The aim is to find the share of Pd replaced by Ni that brings the lattice parameter b of CuPd2Sn (Pmmm) to 7.40 Å, to within 0.02 Å. Calculations use r2SCAN+rVV10 in the unnamed code. The available settings are 0, 25, 62.5, 87.5 and 100 %, and runs are limited to these.

A first run at 62.5 % returns 7.69 Å. Too high so far. To find the right direction, a second run at 25 % is made, giving 7.72 Å. The last step did not help, so the other side is tried at 87.5 %, giving 7.50 Å. The direction was right, so we push on to 100 %, which gives 7.39 Å. This lies within the tolerance of the target, so the search ends after four runs. By interpolation, the setting for exactly 7.40 Å is about 98.9 %.